# Volume per atom of C (diamond) as a function of share of C replaced by Ge

For C (diamond), which share of C replaced by Ge gives a volume per atom of 20.08 Å³? Within 0.90 Å³ is close enough. Calculations with PBE in VASP 6.6.1 will tell. We can only run the calculations at 0, 12.5, 50, 87.5 and 100 %.

We start at 50 %. The result is 12.21 Å³. The result lies below the target, and one run gives no direction. So we also run at 87.5 %, which gives 20.57 Å³. That is close enough to 20.08 Å³. The search stops after two runs. An interpolation between the runs puts the exact value of 20.08 Å³ at roughly 85.3 %.